For ZnS (wurtzite), the aim is an elastic constant C12 of 105.53 GPa, within 2.00 GPa, and the quantity to be varied is the pressure. The calculations were carried out at the PET-OMAD-S level in UPET. Calculations are, however, available only at 0, 2.5, 5 and 10 GPa, so the answer must be drawn from these settings alone.

A first calculation at 0 GPa produces 56.33 GPa.

At the extreme setting tried first, the value came out too low. This leaves only the settings on one side of it, and of these 2.5 GPa is the next to be tried, yielding 70.13 GPa.

A linear estimate from the last two points places the target near 8.9 GPa, so the next run is at 10 GPa, the closest setting available. It gives 105.61 GPa.

The target of 105.53 GPa is thereby met to within the tolerance, and the search stops here.